At which share of Sr replaced by Pb does the lattice parameter c of Sr3MgNb2O9 (P-3m1) reach 7.0089 Å, within 0.0020 Å? Calculations with PBE in the unnamed plane-wave code answer this. The accessible settings are limited to 0, 33.3, 66.7 and 100 %.

At 0 %, the first result is 7.0037 Å.

With the first run at an extreme setting giving too low a value, the search can continue on one side only. It continues with 33.3 %, which gives 7.0083 Å.

The result is within the tolerance, so the search stops here, after two runs.